The task: among 10 crystals that contain sulfur, find one with a minimum direct gap of 3.32 eV, within 0.10 eV. Each candidate takes a PBEsol+D3(BJ) calculation in GPAW 26.7.0, run one after another. The structures used here come from an earlier relaxation with r2SCAN, a different method.

The mean atomic mass of every candidate is already known:

```
candidate    structure  mean atomic mass (u)
Zn4Te2SeS        P-42m                 78.47
ZnCd3SeS3           Pm                 72.22
ZnCdSeS           P3m1                 72.21
Zn3SeS2           P3m1                 56.54
Cd5HgSeS5         P31m                 83.49
Mg2Zn4Te3S3         Cm                 65.76
CdSbS2Br          C2/m                 75.64
MgZn2CdS4         P3m1                 49.46
LiHS              Pcca                 13.34
MgS             P6_3mc                 28.18
```

Earlier results for crystals that contain sulfur show that those with a higher mean atomic mass mostly have a smaller minimum direct gap. We use this to guide the choice.

1. The first candidate is ZnCd3SeS3, with a minimum direct gap of 1.01 eV.
2. This lies below the target. A crystal with a lower mean atomic mass comes next, namely LiHS (13.34 u), and the result is 3.31 eV.

That is close enough to the target of 3.32 eV, so this crystal is the answer.